### Matching a wanted transverse speed of sound among crystals that contain molybdenum

Which of 14 crystals that contain molybdenum has a transverse speed of sound of 3.64 km/s, to within 0.08 km/s? We calculate the transverse speed of sound with SevenNet-l3i5 in SevenNet 0.13.0, one candidate at a time.

Earlier calculations give the following values of volume per atom for the candidates.

| candidate | structure | volume per atom (Å³) |
|---|---|---|
| Ga3WMo2O12 | C2/m | 11.12 |
| NbMo3 | Fm-3m | 16.51 |
| NbMo | CsCl type | 17.07 |
| CrMoC | P3m1 | 11.42 |
| TiMoC | R3m | 12.68 |
| TiTaMoSi6 | P2 | 14.14 |
| TiCo4Mo | F-43m | 12.23 |
| Nb2Co7WMo3 | R3m | 13.07 |
| CoIrMo | Imma | 13.76 |
| VMoN2 | P3m1 | 9.57 |
| TiMoCN | P4/mmm | 10.00 |
| TaMoC2 | Pmm2 | 10.93 |
| TiMoSi2 | Pmn2_1 | 14.56 |
| TaMo | Cmmm | 17.00 |

Earlier results for crystals that contain molybdenum show that those with a larger volume per atom mostly have a lower transverse speed of sound. We use this to guide the choice.

First we calculate NbMo and find 2.13 km/s. We fall short of the target, so the next candidate is CrMoC, with a smaller volume per atom of 11.42 Å³. Its result is 3.11 km/s. The value lies below the target. Moving to a smaller volume per atom, we calculate VMoN2, whose volume per atom is 9.57 Å³, and get 4.05 km/s. A straight line through the last two results puts the target at a volume per atom of about 10.38 Å³. Among the crystals left, TiMoCN comes nearest, with 10.00 Å³, and it gives 4.02 km/s. The value lies above the target. Moving to a larger volume per atom, we calculate Ga3WMo2O12, whose volume per atom is 11.12 Å³, and get 3.43 km/s. The last two results, joined by a straight line, reach the target at a volume per atom of roughly 10.72 Å³. TaMoC2, with 10.93 Å³, is the nearest candidate left, and its result is 3.64 km/s. That is close enough to the target of 3.64 km/s, so this crystal is our answer.